### Searching among crystals that contain sulfur for a given minimum direct gap

The task was to find which of 9 crystals that contain sulfur had a minimum direct gap of 0.64 eV, within 0.05 eV. The minimum direct gap was calculated with HSE06@PBE in GPAW 26.7.0 for one candidate at a time. For the geometry, structures that had previously been relaxed with PBE+D3(BJ) were used. The mean atomic mass of each candidate was already known and is listed in the following table.

| candidate | structure | mean atomic mass (u) |
|---|---|---|
| Bi2Sb2Te5S | Pm | 133.15 |
| Ga2In6Se5S3 | P3m1 | 82.46 |
| WTeS | C2/m | 114.50 |
| W2Se3S | P2_1/m | 106.11 |
| In8Te3Se3S2 | Pm | 100.15 |
| AlAsSe2S2 | P-4 | 53.99 |
| In4TeSeS2 | Cm | 91.25 |
| Al3Ga5Se6S2 | P3m1 | 60.47 |
| Zr5SeS9 | P3m1 | 54.91 |

Since earlier results for crystals that contain sulfur mostly paired a higher mean atomic mass with a smaller minimum direct gap, this was used to decide which candidate to try. For the first candidate, WTeS, the minimum direct gap was 1.53 eV. The value was too high. The next candidate therefore had a higher mean atomic mass: Bi2Sb2Te5S, with 133.15 u, which gave 0.64 eV. This matched the target of 0.64 eV, and the search was stopped.